This section describes a search among 11 crystals of space group P3m1 that contain sulfur for a minimum direct gap of 1.758 eV, with a tolerance of 0.040 eV. Calculations are performed with vdW-DF-C09 in SIESTA, one candidate at a time. For each candidate, the mean nearest-neighbour distance obtained in earlier calculations is shown below.

\begin{tabular}{lr}
\hline
candidate & mean nearest-neighbour distance (Å) \\
\hline
ZrHf3Se5S3 & 2.6109 \\
Pt2SeS3 & 2.4281 \\
PtSnSeS3 & 2.5285 \\
CdZnS2 & 2.4010 \\
In4Se3S & 2.6434 \\
ZrSeS & 2.6009 \\
MgCdS2 & 2.4842 \\
W2Se3S & 2.5079 \\
Hf3SnSe5S3 & 2.6237 \\
Cd2SeS & 2.5734 \\
Mo2TeSe2S & 2.5408 \\
\hline
\end{tabular}

The choice of candidates is guided by earlier results for crystals of space group P3m1 that contain sulfur, in which a larger mean nearest-neighbour distance mostly goes with a smaller minimum direct gap.

The calculation of ZrSeS is carried out first and gives 1.167 eV.

A smaller mean nearest-neighbour distance is sought in the next candidate because the last result lies below the target. This leads to MgCdS2, with 2.4842 Å, which gives 1.998 eV.

Drawing a straight line through the last two points, the target should sit near a mean nearest-neighbour distance of 2.5179 Å. W2Se3S is nearest among those left, with 2.5079 Å, and comes out at 1.353 eV.

The search was concluded without a match after three runs. Based on the results obtained and the rule used to guide the search, the sought crystal is expected to have a mean nearest-neighbour distance between 2.4842 Å and 2.5079 Å, but none of the untried candidates falls within this range. The closest result was obtained for MgCdS2, with 1.998 eV.